Question for this entry: at which strain along [11-20] under uniaxial stress does the minimum direct gap of Mo2TeSe3 (P3m1) come to 1.216 eV (within 0.009 eV)? I answer it with PBEsol runs in PySCF. I used structures relaxed beforehand with PBE+D3(BJ). I can only run the calculations at -2.4, -1.2, 0, +1.2 and +2.4 %.

Starting at 0 %, I get 1.132 eV.

Too low. With a single point I cannot tell the direction, so I tried -1.2 % as well and got 1.186 eV.

Drawing a straight line through the last two points puts the target near -1.9 %. At -2.4 %, the nearest available, the result is 1.210 eV.

That matches 1.216 eV within tolerance. Done.